## A worked example: biaxial strain in the (001) plane and the mean nearest-neighbour distance of Ti2SiGe (Pmmm)

Here we search for one setting. What biaxial strain in the (001) plane brings the mean nearest-neighbour distance of Ti2SiGe (Pmmm) to 2.648 Å? We accept any result within 0.002 Å. The runs use UPET 0.3.1 with PET-OMat-S. The answer must come from the settings we can actually run. Those are -0.5, 0, +0.5 and +1 %, and only those.

We begin with a run at 0 %. It returns 2.634 Å. So far the value is too low. Since stretching a crystal usually moves its atoms apart, the search moves to +1 %. That run gives 2.660 Å.

Draw a straight line through the last two runs. It reaches the target at about +0.54 %. The nearest available setting is +0.5 %. It gives 2.647 Å. That is within the tolerance, so the search ends.